One candidate at a time, the minimum direct gap is calculated with PBEsol in VASP 6.6.1 until one of 11 crystals of space group P3 gives 3.053 eV within 0.100 eV. Known in advance for all candidates: the mean atomic mass.

```
candidate      mean atomic mass (u)
Ba3Si6N4O9                       35
TiSi2GeO8                        25
GeSn3O8                          46
Li2MgPbAsPO8                     34
HfSi2GeO8                        36
WSiGe2O8                         40
Zr2SiGeO8                        34
Ti3GeO8                          29
YGaIn4N6                         58
Ba2SrSi6N2O12                    33
ZrSi2GeO8                        29
```

For crystals of space group P3, mean atomic mass and minimum direct gap have mostly moved in opposite directions in earlier results: a higher mean atomic mass, a smaller minimum direct gap. Candidates are picked accordingly. First run on Ba3Si6N4O9: 4.613 eV. A higher mean atomic mass should lower the result. Candidate GeSn3O8 (46 u) gives 2.235 eV. The last two results, joined by a straight line, place the target near a mean atomic mass of 42 u. Of the remaining candidates, WSiGe2O8 (40 u) is closest. Result 3.046 eV. This crystal meets the target within tolerance, found after three runs. End of search.